The share of Ta replaced by Nb is sought at which TaGe2 (P6_222) has a density of 9.4 g/cm³ within 0.2 g/cm³. Each run is a PBEsol calculation in GPAW. Settings other than 0, 33.3, 66.7 and 100 % are not available.

Starting at 100 % gives 8.3 g/cm³. The first run sat at one end of the settings and fell short of the target. Only one side is left to search, so 33.3 % comes next, with 10.4 g/cm³. The last two runs, joined by a straight line, reach the target at about 65 %. The run at 66.7 %, the nearest setting, yields 9.3 g/cm³. The target 9.4 g/cm³ is met within the tolerance, which ends the search after three runs.

The runs are given below in the sequence in which they were performed.

```
share replaced (%)  density (g/cm³)
100                             8.3
33.3                           10.4
66.7                            9.3
```